The aim was to find, among 11 films that contain tungsten, a crystal with a surface energy of 2.36 J/m² within 0.10 J/m². Calculations used PET-OMat-S in UPET, one candidate after another.

The candidates and their mean nearest-neighbour distance, taken from earlier calculations, are given below.

<table>
<tr><th>candidate</th><th>crystal structure</th><th>film</th><th>mean nearest-neighbour distance (Å)</th></tr>
<tr><td>TiWSi2Ge2(110)</td><td>F222</td><td>4.1 Å</td><td>2.476</td></tr>
<tr><td>Rh2WO6(001)</td><td>P4_2/mnm</td><td>9.0 Å</td><td>1.940</td></tr>
<tr><td>HfWO4(100)</td><td>P4/nmm</td><td>3.5 Å</td><td>2.008</td></tr>
<tr><td>Al5W(10-10)</td><td>P6_322</td><td>4.2 Å</td><td>2.634</td></tr>
<tr><td>CaWO4(001)</td><td>I4_1/a</td><td>11.5 Å</td><td>1.921</td></tr>
<tr><td>W4Mo(100)</td><td>C2/m</td><td>12.9 Å</td><td>2.648</td></tr>
<tr><td>Ag4WO4(001)</td><td>I4/mmm</td><td>4.8 Å</td><td>2.118</td></tr>
<tr><td>WAs2(100)</td><td>C2/m</td><td>12.0 Å</td><td>2.574</td></tr>
<tr><td>W5Mo2(110)</td><td>C2/m</td><td>12.9 Å</td><td>2.666</td></tr>
<tr><td>TiWSi4(110)</td><td>F222</td><td>8.2 Å</td><td>2.469</td></tr>
<tr><td>AlWN2(11-20)</td><td>P3m1</td><td>4.5 Å</td><td>1.873</td></tr>
</table>

For films that contain tungsten, earlier results show that the surface energy is mostly higher where the mean nearest-neighbour distance is larger. The search made use of this.

The first candidate is W5Mo2(110). Its surface energy is 3.34 J/m². The result exceeds the target. TiWSi4(110), with its smaller mean nearest-neighbour distance of 2.469 Å, gives 2.35 J/m². The result lies within the tolerance. This crystal is the one sought for a target of 2.36 J/m², found after two runs.